## Crystals of two elements: crystal with a given mean nearest-neighbour distance

Target: a mean nearest-neighbour distance of 2.653 Å within 0.050 Å. Candidates: 12 crystals of two elements. Calculations: r2SCAN, VASP, one at a time. The table gives the known mean atomic mass of each candidate.

```
candidate    structure  mean atomic mass (u)
ZnNi            P4/mmm                  62.0
RuB2          P6_3/mmc                  40.9
YMg          CsCl type                  56.6
WMo               Imma                 139.9
HfW               R-3m                 181.2
CuS             P6_3mc                  47.8
ScF3              R-3c                  25.5
NiIr2        CdI2 type                 147.7
GdS        zinc blende                  94.7
ScIn3       Cu3Au type                  97.4
InW3             Fm-3m                 166.6
SiGe7             Pmm2                  67.1
```

For crystals of two elements, earlier results indicate that mean atomic mass and mean nearest-neighbour distance mostly rise together: a higher mean atomic mass usually means a larger mean nearest-neighbour distance. The next candidate is picked on this basis. First, ScIn3. Result: 3.180 Å. Since the last result is too high, the next candidate has a lower mean atomic mass: RuB2, at 40.9 u, giving 1.962 Å. The linear estimate for the mean atomic mass is about 73.0 u, and of the remaining candidates SiGe7 comes nearest, with 67.1 u. It gives 2.431 Å. The last two results, joined by a straight line, place the target near a mean atomic mass of 79.5 u. GdS, with 94.7 u, comes nearest and gives 2.685 Å. The target is 2.653 Å, and this crystal meets it. Total: four runs.